Finding the strain along [0001] under uniaxial stress that gives MgZnO2 (P3m1) a target minimum direct gap

The minimum direct gap of MgZnO2 (P3m1) should come to 2.21 eV, within 0.01 eV. Runs with r2SCAN in Quantum ESPRESSO search for the strain along [0001] under uniaxial stress that gives it. Relaxation of the structures was done earlier with PBE, not with the method used here. The only available settings are 0, +1.2, +2.4 and +3.6 %.

A first run at +2.4 % yields 2.18 eV. Too low. One run gives no direction, so the second is at +1.2 %, giving 2.21 eV. That is close enough to the target of 2.21 eV, and the search stops after two runs.